This entry identifies which of 13 crystals of space group Pm has a density of 11.446 g/cm³, within 0.300 g/cm³. It calculates the density for one candidate at a time with PBE in CP2K. Below, the table shows the mean atomic mass of each candidate, available beforehand.

```
candidate     mean atomic mass (u)
ZrHf3Si2N2                      89
ZrPt3Si2Ge2                    110
Re3MoSb2S4                     103
Cd3HgSe2S2                      95
Zn6WTeN8                        51
Ni3PtSi2Ge2                     72
CoNi2IrGe4                      82
HfTaC2                          96
Zr3HfNb2C3N3                    60
ScVAlAs                         49
Hf4PtSi3                       124
Co2Pt2Si3Ge                     83
AlSb3As2P2                      76
```

The search relies on a trend from earlier results for crystals of space group Pm: where the mean atomic mass is higher, the density is mostly higher as well. Zr3HfNb2C3N3 comes first and gives 8.224 g/cm³. Too low. A candidate with a higher mean atomic mass follows, namely ZrHf3Si2N2 at 89 u, and yields 9.803 g/cm³. A straight line through the last two results reaches the target at a mean atomic mass near 119 u. Nearest among those left is Hf4PtSi3 (124 u), with a result of 11.507 g/cm³. This matches the target of 11.446 g/cm³, and the search ends after three runs.